The question is which of 12 crystals that contain lead reaches a mean nearest-neighbour distance of 2.43 Å to within 0.03 Å. Candidates are calculated one after another with PET-OMAD-S in UPET 0.3.1.

Known mean atomic mass of the candidates:

\begin{tabular}{lr}
\hline
candidate & mean atomic mass (u) \\
\hline
BaPbTe2 (P4/mmm) & 149.93 \\
Cs3RbPb4Br12 (Im-3m) & 113.59 \\
SnPb2C (P-4m2) & 136.28 \\
Li2SnPb (P4/mmm) & 84.95 \\
Ge4SnPb3 (I-42m) & 128.85 \\
CdSnPb3S5 (I4mm) & 101.30 \\
KPbSb (P4/nmm) & 122.69 \\
LaPbS2 (P4/mmm) & 102.56 \\
Zn2PbTe2Se (Imm2) & 112.02 \\
Sr3Nb4Pb3S16 (C2/m) & 68.04 \\
ZnPbS2 (P-4m2) & 84.17 \\
ZnCu2PbSe4 (I-4) & 89.44 \\
\hline
\end{tabular}

Within crystals that contain lead, the mean atomic mass and the mean nearest-neighbour distance have so far tended to rise together, those with a higher mean atomic mass mostly having a larger mean nearest-neighbour distance. This informs the selection.

The calculation of Cs3RbPb4Br12, as first candidate, yields 3.18 Å.

Above target. Next: Sr3Nb4Pb3S16, lower mean atomic mass (68.04 u). Result: 2.40 Å.

This crystal is therefore the one sought, and no further candidates are examined.